We search for the biaxial strain in the (0001) plane at which the minimum direct gap of Ba2NF (P-3m1) reaches 1.59 eV within 0.01 eV, using PBE calculations in SIESTA. The available settings are limited to 0, +1.5, +3 and +4.5 %.

A first run at 0 % gives a value of 1.68 eV. Since the first run starts from the edge of the range and gives too high a value, the search can only move one way. The run with +3 % follows and gives 1.63 eV. From a straight line through the two most recent runs, the target lies at roughly +5.4 %. At +4.5 %, the closest available setting, we find 1.59 eV. This satisfies the tolerance, and the search concludes.